Matching a required elastic constant C44 within crystals of space group P312

For 9 crystals of space group P312, the elastic constant C44 is computed one by one with SevenNet-l3i5 using SevenNet, until a value of 27.5 GPa within 2.0 GPa is found. The volume per atom of each candidate is known from earlier calculations and is listed in the following table.

| candidate | volume per atom (Å³) |
|---|---|
| CrAl10W | 15.2 |
| Mn3Zn2CdTe6 | 24.9 |
| MnCdTe2 | 26.7 |
| SrMnWO6 | 13.9 |
| TaAl10W | 15.7 |
| LaTiBiO6 | 14.7 |
| GaBiTeO6 | 13.3 |
| NbAl10W | 15.8 |
| BaNaVF6 | 17.3 |

The choice is guided by earlier results for crystals of space group P312, in which the elastic constant C44 is mostly lower where the volume per atom is larger.

The first crystal calculated is SrMnWO6, with an elastic constant C44 of 32.5 GPa.

The value exceeds the target. Next, CrAl10W is chosen for its larger volume per atom (15.2 Å³), and 40.5 GPa is obtained.

The result for CrAl10W moved away from the target, contrary to the rule of thumb, so the volume per atom is evidently not the only factor. The search is continued. Since the result is too high, a larger volume per atom is required. The candidate BaNaVF6 (17.3 Å³) gives 26.9 GPa.

This crystal is accordingly taken as the one that was looked for, and no further crystals are examined.